We are given 13 crystals that contain aluminium and need one with a band gap of 2.83 eV, to within 0.20 eV. Candidates are calculated one by one using PBEsol in GPAW 26.7.0. Structural relaxation was not part of these runs: it had been done before with PBE.

The table gives the known mean atomic mass of the candidates.

```
candidate      structure  mean atomic mass (u)
NaAlO2             Fd-3m                    20
ZnAl3         Cu3Au type                    37
Al8Cu2PtRh          C222                    53
AlBN2              P-4m2                    16
LiYAlSi2            Imm2                    36
La2Al4Ni3Ag3        Amm2                    74
AlGa5Sb5As            Cm                    88
Y2Sc3AlN6           P3m1                    35
LuYAl2O6           I-42m                    41
AlIn3As4              Cm                    84
Al3GaO6               Cm                    25
ScAlO3              C2/m                    24
Al2AsP               R3m                    40
```

Earlier results for crystals that contain aluminium show that those with a higher mean atomic mass mostly have a smaller band gap. This guides the choice of the next candidate.

The first candidate is Al8Cu2PtRh, whose band gap comes out as 0.00 eV. To bring the value up, the next candidate has a lower mean atomic mass: AlBN2 (16 u). It returns 2.92 eV. With this crystal the search ends after two runs.